To find the share of As replaced by P at which GaInAs2 (R3m) attains a volume per atom of 24.701 Å³, within 0.100 Å³, we performed a series of MACE-MPA-0 calculations with MACE 0.3.16. Since runs are possible only at 0, 16.7, 66.7, 83.3 and 100 %, the answer is restricted to these values.

An initial calculation at 0 % yields 26.828 Å³. With the first run at the edge of the range giving too high a value, the search could continue in one direction only, and the run at 66.7 % then gave 24.732 Å³. This is close enough to the target of 24.701 Å³ to fall within the tolerance, which ended the search.